### Share of Ga replaced by Al required for a specified density in GaAs (zinc blende)

Objective: find the share of Ga replaced by Al at which the density of GaAs (zinc blende) reaches 4.548 g/cm³, within 0.080 g/cm³. Method: LDA calculations in CP2K 2026.2. The set of permitted settings is 0, 25, 50, 75 and 100 %. Runs outside this set are not possible.

At 25 %, the first result is 5.001 g/cm³. Too high. To establish the direction, the next run is at 50 %, which gives 4.596 g/cm³. This satisfies the tolerance, so no further runs are needed. Total: two runs.